Finding a crystal with a set maximum zone-centre phonon frequency without LO shift among crystals of space group R-3m

Which of 9 crystals of space group R-3m had a maximum zone-centre phonon frequency without LO shift of 170 cm⁻¹, within 20 cm⁻¹? We calculated one candidate after another with r2SCAN in the unnamed plane-wave code. Below is the mean atomic mass of each candidate, which was known before the search.

| candidate | mean atomic mass (u) |
|---|---|
| Cs4HfGeCl12 | 67.1 |
| NaLuS2 | 65.5 |
| NaLuSe2 | 89.0 |
| Ti2CO | 30.9 |
| AlSb | 74.4 |
| CdCN2 | 38.1 |
| Y2C | 63.3 |
| ZnAl | 46.2 |
| NaLuO2 | 57.5 |

Among crystals of space group R-3m, earlier results had shown that the maximum zone-centre phonon frequency without LO shift was mostly lower where the mean atomic mass was higher. We used this to pick candidates.

The search began with ZnAl, at 289 cm⁻¹.

This was too high, so the next candidate had a higher mean atomic mass: Y2C, at 63.3 u. It gave 401 cm⁻¹.

The step to Y2C led away from the target, against expectation, so the mean atomic mass did not tell the whole story. The search continued. Since the result was too high, we chose Cs4HfGeCl12, with a higher mean atomic mass of 67.1 u. It gave 325 cm⁻¹.

Following a straight line through the last two points to a mean atomic mass of about 74.8 u, we chose AlSb (74.4 u). The result was 170 cm⁻¹.

It met the target of 170 cm⁻¹, so no further crystals were examined.